# Looking through crystals that contain silicon for the right band gap

To find which of 11 crystals that contain silicon has a band gap within 0.200 eV of 2.974 eV, I calculated the candidates in turn with r2SCAN+rVV10, using VASP. The structures themselves come from an earlier relaxation with PBEsol. Here are the candidates with their mean atomic mass, which I had beforehand:

| candidate | mean atomic mass (u) |
|---|---|
| Ni2Pt2SiGe3 (Pm) | 94.2 |
| Si3Ge3N8 (Imm2) | 29.6 |
| Si2GeN4 (R3m) | 26.4 |
| ScInSi2O7 (C2/m) | 29.8 |
| Mg2SiGeSe6 (R3) | 62.3 |
| Si3N4 (Fd-3m) | 20.0 |
| NbWSi3Ge (Pm) | 72.3 |
| Si5Ge5Pb2 (Pm) | 76.5 |
| ZrHfTi2Si4 (Pmmm) | 59.7 |
| Ti2Ni2SiGe (P-4m2) | 52.3 |
| SiGe5N8 (Pm) | 35.9 |

I chose with one rule in mind: for crystals that contain silicon, earlier results show the mean atomic mass and the band gap mostly move in opposite directions, so a higher mean atomic mass points to a smaller band gap. First up was Si3Ge3N8, at 2.639 eV. That was too low. I tried Si2GeN4 next, with a mean atomic mass of 26.4 u, which is lower, and found 3.085 eV. So this one fits, and I did not need to look further.